For AlN (wurtzite), the aim is a surface energy of 2.180 J/m², within 0.007 J/m², and the quantity to be varied is the thickness of a film with (10-10) faces. The calculations were carried out at the PBEsol level in VASP. Calculations are, however, available only at 5.4, 8.1, 10.8 and 13.5 Å, so the answer must be drawn from these settings alone.

The calculation at 8.1 Å returns 2.308 J/m².

As the value is above the target and the direction is not yet known, a second point is taken at 10.8 Å, giving 2.328 J/m².

The change moved the value away from the target, and 5.4 Å, on the opposite side, is tried next. This yields 2.181 J/m².

This falls within the tolerance, and the search concludes after three runs.

The calculations just described are summarised, run by run and in the order performed, in the following table.

```
thickness (Å)  surface energy (J/m²)
8.1                            2.308
10.8                           2.328
5.4                            2.181
```